Among 11 films with (001) faces, a crystal with an ionisation energy of 7.24 eV, within 0.10 eV, was sought. Candidates were calculated one after another using HSE06 in VASP. All structures used here had been relaxed beforehand with PBEsol. Earlier calculations had already given band gap for every candidate. These values are listed below.

```
candidate      crystal structure                               film  band gap (eV)
PbSe(001)              rock salt                             12.3 Å            1.4
NaAsF6(001)                Fm-3m                              4.0 Å            7.8
Rb2CaH4(001)                   –             15 Å, H at the surface            4.0
Al2Si2O7(001)                  –             9 Å, Al at the surface            6.5
Si(001)                  diamond                    9.5 Å, H-capped            2.0
NaBH4(001)              P4_2/nmc                              8.7 Å            6.9
SiGe2Cl(001)                   –  10 Å, H-capped, Cl at the surface            1.5
PbTe(001)              rock salt                              9.7 Å            1.2
LiAlO2(001)             P4_12_12                              4.7 Å            5.0
Ag2Te(001)                P2_1/c                             15.2 Å            0.3
HfO2(001)                 P2_1/c                              7.8 Å            5.9
```

Earlier results for films with (001) faces showed that those with a larger band gap mostly had a higher ionisation energy. This guided the choice of candidates. For the first candidate, PbTe(001), the calculated ionisation energy was 4.73 eV. The result was below the target, so the next candidate had a larger band gap. This was Rb2CaH4(001) (4.0 eV), which gave 4.76 eV. Being too low, the value called for a crystal with a larger band gap. NaBH4(001), at 6.9 eV, was chosen and gave 7.68 eV. The last two results, joined by a straight line, suggested a band gap of about 6.5 eV. The next run was therefore for Al2Si2O7(001), at 6.5 eV, and gave 8.24 eV. The result for Al2Si2O7(001) moved away from the target, against the rule of thumb, so band gap was not all that counted. The search continued. To bring the value down toward the target, LiAlO2(001) was taken next for its smaller band gap of 5.0 eV. The result was 7.18 eV. This crystal was accepted as the one sought, which ended the search.